Problem: at which biaxial strain in the (0001) plane does the strain normal to the plane of NiS (NiAs type) reach 2.47 %, within 0.20 %? I answer this with PET-OMat-S calculations in UPET 0.3.1. I can only carry out calculations at -2.4, -1.2, +1.2 and +2.4 % and at no other setting.

At -1.2 % I obtain 1.39 %.

With the value too low, I use the fact that a crystal that is stretched in a plane usually gets thinner across it and pick -2.4 % next. This gives 2.33 %.

This satisfies the tolerance, so no further run is needed.